A value of the strain along [010] under uniaxial stress is sought for which ZrHfTi2O8 (Pm) has a band gap of 2.834 eV, within 0.020 eV. The band gap is calculated with PBEsol using the unnamed code. Calculations are available only at the settings -0.75, 0, +0.75 and +1.5 %.

The search is begun at 0 %, where 2.792 eV is found. As the result is too low and a single run does not indicate the direction, a second calculation is performed at -0.75 %, yielding 2.881 eV. The search ends without a suitable setting. The neighbouring settings -0.75 % and 0 % give results on either side of the target, 2.834 eV, and both lie outside the tolerance. The nearest result, 2.792 eV, belongs to 0 %. Linear interpolation places the target at about -0.35 %.